Finding the pressure at which CuAu2Sn (Heusler) reaches a target lattice parameter a

The aim of this numerical experiment is to find the pressure at which the lattice parameter a of CuAu2Sn (Heusler) reaches 6.612 Å, within 0.006 Å, using rev-vdW-DF2 calculations in CP2K. Within the present set of calculations, the setting can take only the values 0, 2, 4 and 6 GPa, and values in between are not accessible.

A first calculation at 6 GPa gives a value of 6.539 Å. As the current result is too low and pressure usually shortens the lattice parameters, the search continues on the side this indicates, with 2 GPa. That run gives 6.615 Å. The result therefore agrees with the target of 6.612 Å within the tolerance, and no further runs are needed. If the runs are interpolated, the setting at which the value is exactly 6.612 Å comes to about 2.16 GPa.